### Pressure as a control on the density of BaSeO4 (F-43m)

For BaSeO4 (F-43m), the question is which pressure yields a density of 4.824 g/cm³ within 0.030 g/cm³. Calculations with PBEsol, carried out in VASP 6.6.1, provide the answer. No settings other than 0, 2.5, 5, 7.5 and 10 GPa were considered in the runs.

Starting at 0 GPa, the result is 4.272 g/cm³.

The current value is too low, and the physics offers a clear guide here: pressure raises the density. Following this, the search turns to 2.5 GPa, where the value is 4.487 g/cm³.

From a linear estimate based on the last two runs, the target should lie near 6.4 GPa. A run at the nearest available setting, 7.5 GPa, gives 4.812 g/cm³.

The value falls within the tolerance, and the search stops here, having used three runs.